The question is at which thickness of a film with (11-20) faces the electron affinity of TeO3 (R-3c) reaches 7.8 eV, within 0.1 eV. This can be answered with calculations using PBE in Quantum ESPRESSO. Runs can be set up at 5.1, 7.6, 10.1 and 12.6 Å, but not at any setting other than these.

The first calculation is at 12.6 Å and yields 8.4 eV. At an end of the range, the first value was too high. There is nothing further out to try, so the search steps inward to 10.1 Å, where the value is 8.3 eV. The change was in the right direction, only too small. Continuing to 5.1 Å gives 7.8 eV. That falls within the tolerance around the target, which ends the search.

To keep track, this table collects each run mentioned above in chronological order.

```
thickness (Å),electron affinity (eV)
12.6,8.4
10.1,8.3
5.1,7.8
```